Among 11 crystals that contain nitrogen, the aim is an effective hole mass of 0.780 mₑ (tolerance 0.060 mₑ). Candidates are calculated one by one using r2SCAN in the unnamed plane-wave code.

The table lists the minimum direct gap for every candidate, taken from previous calculations.

| candidate | structure | minimum direct gap (eV) |
|---|---|---|
| B6PN5 | P31m | 4.041 |
| ScInN2 | P-3m1 | 1.426 |
| Sc3InN4 | P-6m2 | 1.713 |
| ScBN2 | P3m1 | 2.333 |
| Al2InN3 | P6_3mc | 1.721 |
| TiGeN2O | Cc | 3.074 |
| Y4InN5 | R-3m | 1.576 |
| Y3Al2GaIn2N8 | Cm | 1.961 |
| InAlN2 | Cm | 1.619 |
| Sc4AlBN6 | P3m1 | 2.611 |
| Sc2Al2Ga2InN7 | Imm2 | 1.948 |

For crystals that contain nitrogen, a larger effective hole mass has mostly been found together with a larger minimum direct gap, and the selection relies on this. The first candidate is InAlN2, with an effective hole mass of 0.459 mₑ. To raise the result, the search moves to a larger minimum direct gap with Al2InN3 (1.721 eV), which gives 0.772 mₑ. This crystal meets the target of 0.780 mₑ within the tolerance, so the search stops here.